## Searching crystals of space group C2 for a target minimum direct gap

Among 15 crystals of space group C2, we look for a minimum direct gap of 4.1 eV, with a tolerance of 0.1 eV. The minimum direct gap is calculated with r2SCAN in VASP, one crystal after another. The table below lists the formation energy of each candidate, taken from earlier calculations.

```
candidate    formation energy (eV/atom)
Sc2In2N3F3                       -1.997
LuInSi2O7                        -3.026
Sc2In2As3F3                      -1.887
Hf3Si3N8                         -1.452
Mg3Si2GeP6                       -0.400
TiSiO4                           -3.116
Ga2Cu2TeS3                       -0.587
Mg3Zn3In4N8                      -0.174
Li2Ga2TeS3                       -1.069
Sc2In2P3F3                       -1.893
Ga2In3P5                         -0.418
In5As3P2                         -0.382
Mg2Cd3Sn3O8                      -1.555
Cd6TeS5                          -0.740
Al2Ga3Sb5                        -0.239
```

For crystals of space group C2, earlier results suggest that as the formation energy rises, the minimum direct gap tends to fall. That helps in choosing which candidate to try.

The search begins with Mg2Cd3Sn3O8. Its calculated minimum direct gap is 1.4 eV. That falls short. A crystal with a lower formation energy is next, namely TiSiO4 at -3.116 eV/atom, giving 4.1 eV. This crystal is the one we were looking for.